# A search among crystals of space group P-6m2 for a given density

This search goes through 10 crystals of space group P-6m2 to find one with a density of 6.0 g/cm³ within 0.3 g/cm³. The calculations use PET-MAD-S 1.6 in UPET, one crystal at a time.

Each candidate's mean atomic mass, which is known beforehand, is given below.

| candidate | mean atomic mass (u) |
|---|---|
| Cs3IBr2 | 114.2 |
| SiGe3 | 61.5 |
| Na2NCl | 23.9 |
| Cr3Co3Ir2 | 89.7 |
| BaPtSn | 150.4 |
| K2ZnCdP2 | 53.0 |
| InSb2P3 | 75.2 |
| Ru5Mo | 100.2 |
| ScZn2Te3F | 82.5 |
| HfNb3N4 | 64.2 |

For crystals of space group P-6m2, previous results indicate that the density is mostly higher where the mean atomic mass is higher. This trend is used to choose candidates.

The search begins with K2ZnCdP2. Its calculated density is 3.4 g/cm³. The result lies below the target. We therefore move to a higher mean atomic mass and calculate InSb2P3 (75.2 u), which yields 4.8 g/cm³. From a linear estimate through the last two results, the target lies near a mean atomic mass of 94.2 u. The closest remaining candidate is Cr3Co3Ir2, at 89.7 u, which gives 12.8 g/cm³. Following a straight line through the last two results, the target should lie near a mean atomic mass of 77.4 u. The closest remaining candidate, ScZn2Te3F at 82.5 u, gives 6.4 g/cm³. The search was stopped after four runs. Its rule, together with the values obtained, points to a mean atomic mass somewhere between 75.2 u and 82.5 u, and no untried candidate lies there. The closest result was the one for ScZn2Te3F, which gave 6.4 g/cm³.